At what biaxial strain in the (001) plane does MnSiCO (Cm) reach a strain normal to the plane of 1.0 %, within 0.1 %? I addressed this with a series of MACE-MPA-0 calculations in MACE 0.3.16. Calculations can be carried out only at the following settings: -1.5, -0.75, +0.75 and +1.5 %.

My first run used -0.75 % and gave a value of 0.5 %. The value obtained so far was too low. Since a crystal that is stretched in a plane usually gets thinner across it, I chose -1.5 % as the next setting, which gave 1.0 %. With this value inside the tolerance, I stopped the search after two runs in total.